This section describes a search for the share of Be replaced by Hf that brings the longitudinal speed of sound of Be (hcp) to 4.4 km/s, with a tolerance of 0.5 km/s. All runs use PET-OMAD-S in UPET. Calculations can be performed only at 0, 50, 75 and 100 %.

The search is started at 0 %, where 12.5 km/s is found. Because the first run was placed at the end of the available range and its value was too high, the search is restricted to the settings on one side. The next run uses 50 %, and 4.7 km/s is obtained. This is within the tolerance around the target of 4.4 km/s, and the search is ended after two runs.